# Selection of a crystal from crystals of the Cu3Au type by its shear modulus

We search among 12 crystals of the Cu3Au type for a crystal with a shear modulus of 75.6 GPa, within 3.0 GPa. We calculate the shear modulus for one candidate at a time with PET-OMAD-S in UPET.

The following table collects the volume per atom of each candidate as obtained in earlier calculations.

| candidate | volume per atom (Å³) |
|---|---|
| AlAg3 | 16.21 |
| ScIn3 | 21.99 |
| Ag3Au | 16.65 |
| CaPb3 | 28.75 |
| CaTl3 | 26.99 |
| Mn3Fe | 10.22 |
| Pt3Ir | 14.76 |
| LuPd3 | 16.28 |
| Cd3Au | 19.06 |
| ZnAu3 | 16.13 |
| ZnPt3 | 14.52 |
| NaGe3 | 18.75 |

The choice of candidates follows a trend seen in earlier results for crystals of the Cu3Au type. In these, a larger volume per atom usually comes with a lower shear modulus.

The search begins with CaTl3, which yields 15.7 GPa. This is too low, so we turn to a crystal with a smaller volume per atom: NaGe3, with a volume per atom of 18.75 Å³, gives 19.8 GPa. A smaller volume per atom should raise the result, so we calculate Mn3Fe, with 10.22 Å³, and find 124.2 GPa. A linear estimate from the last two results places the target near a volume per atom of 14.19 Å³. The nearest remaining candidate, ZnPt3 with 14.52 Å³, yields 69.9 GPa. The results to date and the search rule narrow the volume per atom of the wanted crystal to the range from 10.22 Å³ to 14.52 Å³. No candidate that we have not yet tried falls within it, so the search stops after four runs. The closest value comes from ZnPt3, at 69.9 GPa.